Which of 13 crystals that contain tin has a Fermi velocity of 4.5 ×10⁵ m/s, within 0.4 ×10⁵ m/s? To find out, I calculated the Fermi velocity with r2SCAN in the unnamed code for one candidate after another. All structures come from an earlier relaxation with PBEsol, and I used them as they were.

The mean atomic mass of each candidate was already known. I list it below.

| candidate | structure | mean atomic mass (u) |
|---|---|---|
| InAgSn | Amm2 | 113.80 |
| SnSb | I-4m2 | 120.23 |
| VCo2Sn | Heusler | 71.88 |
| CdSnTe2 | R-3m | 121.58 |
| SnTeSe | P3m1 | 108.43 |
| Fe3Sn | Fm-3m | 71.56 |
| CoCuSn2 | P-3m1 | 89.97 |
| SiGeSn2 | R3m | 84.53 |
| InSn | CsCl type | 116.76 |
| HgSnPb2 | Cm | 183.42 |
| CdSnSb2 | R3m | 118.66 |
| CoRu2Sn | Heusler | 94.95 |
| Ti3Sn | Fm-3m | 65.58 |

The choice of candidates follows earlier results for crystals that contain tin: there, those whose mean atomic mass is higher mostly have a Fermi velocity that is higher as well.

For the first candidate, SnSb, I obtained 10.5 ×10⁵ m/s.

The result was above the target, so the next run was VCo2Sn, with its lower mean atomic mass of 71.88 u. It gave 1.7 ×10⁵ m/s.

The last two results place the target at a mean atomic mass of about 87.26 u on a straight line. Nearest among the remaining crystals is CoCuSn2 (89.97 u), which gave 5.9 ×10⁵ m/s.

Following a straight line through the last two results leads to a mean atomic mass of about 83.94 u. I ran SiGeSn2, the nearest remaining candidate at 84.53 u, and obtained 4.7 ×10⁵ m/s.

Since this result is within the tolerance, I stopped here. This is the crystal the search was for.